**Searching crystals that contain sulfur for a target effective hole mass**

Which of 9 crystals that contain sulfur has an effective hole mass of 0.46 mₑ, within 0.01 mₑ? We calculated the effective hole mass with PBEsol in VASP, one candidate at a time. The table below lists the minimum direct gap of each candidate from earlier calculations.

| candidate | structure | minimum direct gap (eV) |
|---|---|---|
| Li2BeSnS4 | I-4 | 2.5 |
| Zn2SeS | Pmn2_1 | 1.5 |
| Mg5TeSe2S2 | R3m | 1.2 |
| Ga4SeS3 | Pm | 1.9 |
| Mg2Ag2CS | P4mm | 0.4 |
| Na2S | antifluorite | 2.4 |
| Zn2InAgS4 | I-42m | 1.0 |
| Pb6Te2SeS3 | P3m1 | 0.8 |
| ZnCd3S4 | P-43m | 1.2 |

The choice of candidates followed a trend from earlier results for crystals that contain sulfur. In these, the minimum direct gap and the effective hole mass mostly rise together.

The first candidate is Mg2Ag2CS. Its effective hole mass is 0.27 mₑ. The result falls short of the target. Mg5TeSe2S2, with its larger minimum direct gap of 1.2 eV, gives 0.46 mₑ. This is the crystal that was sought.